# Tuning the electron affinity of AgGaS2 (I-42d) by thickness of a film with (110) faces

Using r2SCAN in VASP, I searched for the thickness of a film with (110) faces at which AgGaS2 (I-42d) has an electron affinity of 4.271 eV, within 0.020 eV. Only the settings 6, 10, 14 and 18 Å are open to calculation here.

The first run, at 10 Å, gives 4.095 eV. Since the result is too low and one run cannot show the direction, I ran a second calculation at 6 Å. The result is 3.803 eV. The last step went the wrong way, so I ran 18 Å, on the other side. It gives 4.268 eV. That result lies close enough to the target of 4.271 eV, and the search stops after three runs.